## Tuning of the band gap of WMoTe4 (P-6m2) by biaxial strain in the (0001) plane

For WMoTe4 (P-6m2), the biaxial strain in the (0001) plane giving a band gap of 0.463 eV within 0.020 eV is located with rev-vdW-DF2 calculations in VASP. The settings available for runs are limited to 0, +1.5, +3 and +4.5 %.

A first run is made at 0 %, giving 0.744 eV.
The opening run at the outermost setting gave too high a value. The search was accordingly continued on the only side left, with +1.5 %, for which 0.677 eV was obtained.
Since the target has not yet been reached in this direction, +3 % is taken next, with the result 0.458 eV.
The target of 0.463 eV is thus met within the tolerance, and the search is concluded after three runs.